Target: bulk modulus of 103 GPa, within 2 GPa, among 11 crystals that contain germanium. Method PET-OMAD-S, program UPET 0.3.1, one candidate per run. From earlier calculations, the mean nearest-neighbour distance is available for every candidate. These values are tabulated below.

```json
[
  {"candidate": "GePb", "structure": "zinc blende", "mean nearest-neighbour distance (Å)": 2.7380},
  {"candidate": "Pt2SiGe", "structure": "Pmc2_1", "mean nearest-neighbour distance (Å)": 2.4385},
  {"candidate": "Sc3GaGe", "structure": "Pm-3m", "mean nearest-neighbour distance (Å)": 2.6834},
  {"candidate": "ZnGeSeC", "structure": "R3m", "mean nearest-neighbour distance (Å)": 2.1165},
  {"candidate": "BaGe2", "structure": "CdI2 type", "mean nearest-neighbour distance (Å)": 2.8165},
  {"candidate": "GeSn2Te2Se2", "structure": "C2/m", "mean nearest-neighbour distance (Å)": 2.8088},
  {"candidate": "CaMg7Ge4", "structure": "P-43m", "mean nearest-neighbour distance (Å)": 2.7754},
  {"candidate": "Ge2PbC", "structure": "P-6m2", "mean nearest-neighbour distance (Å)": 2.1735},
  {"candidate": "Si3GeSn3", "structure": "Cm", "mean nearest-neighbour distance (Å)": 2.4748},
  {"candidate": "Si5Ge5Sn2", "structure": "Cm", "mean nearest-neighbour distance (Å)": 2.4413},
  {"candidate": "Si3Ge4Pb", "structure": "Pmm2", "mean nearest-neighbour distance (Å)": 2.4359}
]
```

The selection was guided by earlier results for crystals that contain germanium, according to which those with a larger mean nearest-neighbour distance mostly have a lower bulk modulus.

The search begins with CaMg7Ge4, which gives 46 GPa. Since the result is too low, Si3Ge4Pb follows, its mean nearest-neighbour distance being smaller at 2.4359 Å. It gives 64 GPa. This is too low, so a crystal with a smaller mean nearest-neighbour distance is taken next: Ge2PbC, with 2.1735 Å. It gives 68 GPa. Too low. Next is ZnGeSeC, whose mean nearest-neighbour distance is smaller (2.1165 Å). Result: 102 GPa. With this result the search ends, since this crystal is the one being looked for.